One at a time, 12 crystals that contain zinc are examined with PBE+U in VASP to find a crystal whose minimum direct gap comes to 1.126 eV, within 0.100 eV. All structures entered the calculations already relaxed, the relaxation having been done with PBEsol. The mean atomic mass is already known for each candidate and is listed in the following table.

| candidate | structure | mean atomic mass (u) |
|---|---|---|
| ZnO | wurtzite | 40.69 |
| ZnS | P6_3mc | 48.72 |
| Zn2Pb2TeSe3 | Pm | 113.71 |
| Zn2Cd2TeSe3 | Pm | 90.01 |
| ZnCdO2 | Pmn2_1 | 52.45 |
| ZnBe3Se2S2 | R3m | 39.31 |
| Ca3ZnF8 | Cmmm | 28.13 |
| ZnGeO3 | R-3 | 37.20 |
| ZnSnO3 | R-3 | 46.42 |
| ZnSe | wurtzite | 72.18 |
| ZnSnO3 | C2/m | 46.42 |
| MgSc4ZnSe8 | F-43m | 64.38 |

For crystals that contain zinc, earlier work suggests a general tendency: where the mean atomic mass is higher, the minimum direct gap is mostly smaller. The search makes use of this. Beginning with ZnO, the minimum direct gap is found to be 1.430 eV. Too high, then. Moving to a higher mean atomic mass leads to ZnSnO3 (C2/m) (46.42 u), for which the calculation returns 1.137 eV. The result identifies this crystal as the one sought, which concludes the search.